This search looks for the strain along [1-100] under uniaxial stress that brings the volume per atom of LuAl3O6 (R3) to 9.39 Å³ within 0.01 Å³. All runs use PET-MAD-S 1.6+D3(BJ) in UPET. Runs are possible only at the following settings: -1.6, -0.8, 0, +0.8 and +1.6 %.

At 0 %, the first result is 9.42 Å³.
Our value at this stage is too high, and stretching a crystal usually gives it more volume. The next setting is therefore −0.8 %, with a result of 9.39 Å³.
At −0.8 %, the result of 9.39 Å³ lies within the tolerance, so the search ends after two runs.